The question here concerns TaMo2N3 (P-3m1): what biaxial strain in the (10-10) plane brings its volume per atom to 9.95 Å³, give or take 0.02 Å³? Calculations with PBEsol, carried out in the unnamed plane-wave code, provide the answer. A run is possible at each of -1.5, -0.75, 0, +0.75 and +1.5 %, and these are the only settings we can use.

The first run, at 0 %, gives 10.06 Å³. The result up to this point is too high. It is known that stretching a crystal usually gives it more volume, so the setting has to be shifted accordingly, and with −1.5 % the calculation gives 9.89 Å³. The linear estimate based on the two most recent runs is about −0.97 %. Since −0.75 % is the nearest setting available, we calculate there and find 9.98 Å³. No available setting reaches the target. The two neighbouring settings −1.5 % and −0.75 % bracket 9.95 Å³, yet both results miss it by more than the tolerance. Of these, −0.75 % comes closest with 9.98 Å³, and a linear interpolation places the target at about −1.00 %.